The pressure required for a chosen volume per atom in Ti3Cu5IrW (Amm2)

In this exercise, the pressure is varied until the volume per atom of Ti3Cu5IrW (Amm2) equals 13.076 Å³ within 0.020 Å³. The values are calculated with LDA using SIESTA 5.4.2. The search is restricted to the settings at which runs can be performed, namely 0, 2, 4, 6 and 8 GPa.

At 2 GPa, the initial run gives 12.961 Å³. We know from physics that pressure lowers the volume per atom. With the present value too low, the appropriate next setting is 0 GPa, and the calculation there gives 13.082 Å³. This lies within the tolerance of the target, and the search ends here after two runs. If the value is taken to vary linearly between the runs, the target of 13.076 Å³ itself corresponds to about 0.10 GPa.